The aim was to find which of 13 crystals that contain indium has a band gap of 0.913 eV, within 0.080 eV. Candidates were calculated one after another using PBE+D2 in Quantum ESPRESSO. The calculations used structures that had previously been relaxed with PBE. Each candidate is listed below with its known mean atomic mass.

| candidate | mean atomic mass (u) |
|---|---|
| AlGaIn2Sb4 (R3m) | 102 |
| In2SbAs (Pmn2_1) | 107 |
| GaIn3N4 (P6_3mc) | 59 |
| AlInO3 (P6_3/mmc) | 38 |
| Al2GaIn4Sb7 (R3m) | 103 |
| AlGaIn2O6 (R3) | 42 |
| Sc3InN4 (Pm-3m) | 38 |
| Y2GaInN4 (P-42m) | 52 |
| In2Ge2O7 (C2/m) | 44 |
| MnAlInNi (P4mm) | 64 |
| GaInB2N4 (P-42m) | 33 |
| Ga3InAs3N (Pmm2) | 70 |
| ScAlIn2N4 (Cm) | 45 |

The search is guided by a trend seen in earlier results for crystals that contain indium. In these, a higher mean atomic mass is mostly accompanied by a smaller band gap.

The first calculation, for Al2GaIn4Sb7, gave 0.000 eV. The value was too low. The next candidate, Ga3InAs3N, has a lower mean atomic mass of 70 u, and it gave 0.000 eV. The last result fell short of the target. We therefore moved to a lower mean atomic mass and calculated AlGaIn2O6 (42 u), obtaining 1.935 eV. A linear estimate based on the last two results points to a mean atomic mass of about 57 u. The next candidate was therefore GaIn3N4, at 59 u, which gave 0.000 eV. The last two results define a straight line that reaches the target at a mean atomic mass of about 51 u. The nearest remaining candidate, Y2GaInN4 with 52 u, gave 0.466 eV. Drawing a straight line through the last two results gives a mean atomic mass of about 45 u for the target. We chose ScAlIn2N4, at 45 u, and obtained 1.207 eV. The search ended without a match. Given the results so far and the rule that guided the search, the wanted crystal should have a mean atomic mass between 45 u and 52 u. None of the untried candidates falls within this interval. The closest result was that of ScAlIn2N4, at 1.207 eV.